## Selecting among crystals of space group Cm that contain sulfur by their volume per atom

The aim is to find, among 15 crystals of space group Cm that contain sulfur, a crystal whose volume per atom is 26.51 Å³ to within 0.30 Å³. Candidates were calculated one after another using PET-OMat-S in UPET.

For every candidate, the mean atomic mass is known beforehand and given below.

```
candidate      mean atomic mass (u)
Zn3CdSeS3                     60.46
Ge2BiSbS5                     70.70
Ag2As2TeSe2S3                 74.73
ZnCd4Te2Se2S                  96.02
Zn3HgS4                       65.62
Zn4CdSe2S3                    62.81
Cd6TeSe2S3                    88.02
MgCd3Se2S2                    72.95
Sn4TeSe2S5                    76.72
Cd6SeS5                       76.14
AlGa2InS6                     47.36
GeSnTeS                       87.75
Cu3SbTeS3                     67.02
MgCd5S6                       64.89
Sn2Pb3Se3S2                  116.01
```

Within crystals of space group Cm that contain sulfur, the mean atomic mass and the volume per atom have mostly risen together in earlier results, those with a higher mean atomic mass having a larger volume per atom. The next candidate is chosen accordingly.

The value obtained for Ge2BiSbS5, the starting candidate, is 25.16 Å³.

As the result falls short of the target, the search moves to a higher mean atomic mass. The next candidate, Cd6SeS5 (76.14 u), yields 26.77 Å³.

This is the crystal that was looked for, and the search concludes after two runs.